## On the biaxial strain in the (0001) plane at which GaIn3Se2S2 (P3m1) attains a set strain normal to the plane

The search concerns GaIn3Se2S2 (P3m1): which biaxial strain in the (0001) plane gives a strain normal to the plane of −1.1 %, within 0.2 %? It is carried out with PET-MAD-S 1.6+D3(BJ) in UPET 0.3.1. Calculations are possible at -3, -1.5, +1.5 and +3 % and at no other setting.

At −3 %, the first result is 1.6 %. So far the result is too high. It is known that a crystal that is stretched in a plane usually gets thinner across it. The next setting was therefore −1.5 %, which gave 0.9 %.

A straight line through the two latest results meets the target at about +2.8 %. The setting +3 % is taken as nearest and gives −2.1 %. A straight line through the last two runs reaches the target at about +1.5 %. The nearest available setting, +1.5 %, gives −1.0 %. The target of −1.1 % is met within the tolerance. The search is complete after four runs.

All runs described above are listed below in the order in which they were made.

\begin{tabular}{lr}
\hline
strain (\%) & normal strain (\%) \\
\hline
-3 & 1.6 \\
-1.5 & 0.9 \\
3 & -2.1 \\
1.5 & -1.0 \\
\hline
\end{tabular}